The question addressed here is what biaxial strain in the (001) plane gives ZrTiNbN3 (Imm2) a density of 6.946 g/cm³, allowing a deviation of 0.010 g/cm³. It is answered by calculations with PBE in VASP. The setting may take the values -0.8, 0, +0.8 and +1.6 % and no others.

The first run, at 0 %, gives 6.972 g/cm³. The result up to this point is too high. Given that stretching a crystal usually lowers its density, the setting +1.6 % is taken next, and it gives 6.842 g/cm³. The results at 0 % and +1.6 % lie on either side of the target. A calculation at the intermediate setting +0.8 % yields 6.907 g/cm³. Neither 0 % nor +0.8 %, the two neighbouring settings whose results enclose 6.946 g/cm³, comes within the tolerance. The nearer result belongs to 0 % and amounts to 6.972 g/cm³. A linear estimate between the two points gives about +0.32 % for the target.